Which biaxial strain in the (100) plane gives CuBiTeO (P4/nmm) the density we want

The question here is at which biaxial strain in the (100) plane the density of CuBiTeO (P4/nmm) reaches 9.188 g/cm³, within 0.020 g/cm³. We answer it with PBEsol calculations in VASP 6.6.1. Runs can only be done at the following settings: -1, 0, +1 and +2 %.

We start at +1 % and get 8.970 g/cm³. We know that stretching a crystal usually lowers its density. With the current value too low, that points toward 0 %, which comes out at 9.075 g/cm³. The last two runs, joined by a straight line, point to about −1.1 %. So we take −1 %, the closest available setting, which gives 9.178 g/cm³. This is close enough to the target of 9.188 g/cm³, which ends the search after three runs.